Screening crystals that contain phosphorus by their formation energy

Here we search 8 crystals that contain phosphorus for one with a formation energy of -0.258 eV/atom, accepting a deviation of 0.030 eV/atom. The calculations, made one candidate at a time, use AM05 in SIESTA.

Before we begin, it is helpful to see the volume per atom of each candidate. The values in the table come from earlier calculations.

| candidate | volume per atom (Å³) |
|---|---|
| Ga5In3SbAsP6 (Cm) | 23.88 |
| MnCrP8 (C2) | 14.58 |
| LuPO4 (I4_1/amd) | 11.46 |
| Al2AsP (Cm) | 22.00 |
| AlGa2InSbP3 (Pm) | 23.96 |
| In2AsP (Cm) | 27.40 |
| NbP (WC type) | 15.57 |
| Ga2AsP (Cm) | 21.88 |

Within crystals that contain phosphorus, earlier results show that the formation energy is mostly higher when the volume per atom is larger. This observation guides the choice that follows. Our starting candidate is Ga2AsP, whose formation energy is found to be -0.370 eV/atom. This is too low, so we next choose a crystal with a larger volume per atom: Al2AsP, whose volume per atom is 22.00 Å³. It gives -0.472 eV/atom. This is a step in the wrong direction, although the rule of thumb suggested otherwise. The volume per atom is clearly not all that counts, as the case of Al2AsP shows. We are below the target, so we look for a larger volume per atom. The choice falls on Ga5In3SbAsP6, with 23.88 Å³, which gives -0.253 eV/atom. With this result we have found the crystal we were looking for, and no further candidates need to be examined.